Calculations with the unnamed code, using r2SCAN, are employed to determine the thickness of a film with (110) faces at which the band gap of LiF (rock salt) equals 6.529 eV to within 0.020 eV. Calculations are, however, available only at 4.3, 7.2, 10.1 and 12.9 Å, so the answer must be drawn from these settings alone.

At 12.9 Å, the calculation yields 6.958 eV.

At the extreme setting tried first, the value came out too high. This leaves only the settings on one side of it, and of these 10.1 Å is the next to be tried, yielding 6.948 eV.

The change was in the right sense but too small, and 4.3 Å, beyond the last setting, is tried next. This yields 6.529 eV.

As this is within the tolerance of the target, the search is complete, having required three runs in all.